## Among crystals that contain sulfur: a crystal with a specified minimum direct gap

The aim is to find, among 13 crystals that contain sulfur, one with a minimum direct gap of 3.480 eV, to within 0.100 eV. The minimum direct gap is calculated with GLLB-SC in GPAW, one candidate at a time. All structures were relaxed with PBEsol before these calculations.

The candidates are listed below with their mean atomic mass, which is already known.

| candidate | structure | mean atomic mass (u) |
|---|---|---|
| Mg2ZnS3 | P-3m1 | 35.03 |
| MgHg2PbS4 | P3m1 | 95.12 |
| ZnCd2SeS2 | P3m1 | 72.22 |
| Zn3BeSeS3 | P3m1 | 47.54 |
| MgZnSeS | R3m | 50.18 |
| SiS2 | P6_222 | 30.74 |
| BaCuSF | P4/nmm | 62.98 |
| BeHgS2 | R3m | 68.43 |
| Zn2Cd2Te2SeS | Amm2 | 90.23 |
| MgZnS2 | R3m | 38.45 |
| Mg3CdSeS3 | P3m1 | 45.06 |
| Pb2SeS | R-3m | 131.36 |
| Pt4TeS7 | R3m | 94.36 |

For crystals that contain sulfur, earlier data link a higher mean atomic mass to a smaller minimum direct gap in most cases, and this steers the selection.

1. The first candidate is BaCuSF, with a minimum direct gap of 3.144 eV.
2. As the value is below the target, MgZnSeS is chosen next for its lower mean atomic mass of 50.18 u. It yields 3.420 eV.

That matches the target of 3.480 eV within the tolerance, so this is the crystal looked for, found after two runs.